Selection of a crystal by net spin moment per atom from crystals that contain iron

Calculations with RPBE in GPAW were made for one candidate after another, to find among 8 crystals that contain iron one with a net spin moment per atom of 0.59 μB within 0.04 μB. The geometries used here came from an earlier relaxation with PBEsol. The density of states near the Fermi level of each candidate was known from earlier calculations and is listed in the table below.

```
candidate        DOS within 0.2 eV of the Fermi level (states/eV per atom)
FeGe (P6/mmm)                                                          0.7
Fe3Sn (Fm-3m)                                                          0.8
FeCoNiPd (Pmmm)                                                        0.7
Fe5Co4Pd (P4/m)                                                        0.9
HfFe2PbO6 (R32)                                                        0.5
FeB (Pnma)                                                             0.8
ScTaFeRu (P4mm)                                                        0.4
FeNi (P4/mmm)                                                          0.6
```

The choice of candidates followed earlier results for crystals that contain iron, in which a higher density of states near the Fermi level mostly came with a larger net spin moment per atom.

FeGe was calculated first and gave 0.66 μB. This was too high, so a crystal with a lower density of states near the Fermi level came next: FeNi, with 0.6 states/eV per atom. It gave 1.61 μB. Contrary to the rule of thumb, FeNi gave a result further from the target. The density of states near the Fermi level evidently did not decide everything, and the search continued. A result that high called for a lower density of states near the Fermi level. The next candidate, ScTaFeRu, with a density of states near the Fermi level of 0.4 states/eV per atom, gave 0.03 μB. A linear estimate from the last two results placed the target near a density of states near the Fermi level of 0.5 states/eV per atom. The closest remaining candidate was HfFe2PbO6, at 0.5 states/eV per atom, which gave 0.61 μB. With this result, the crystal that had been sought was found after four runs.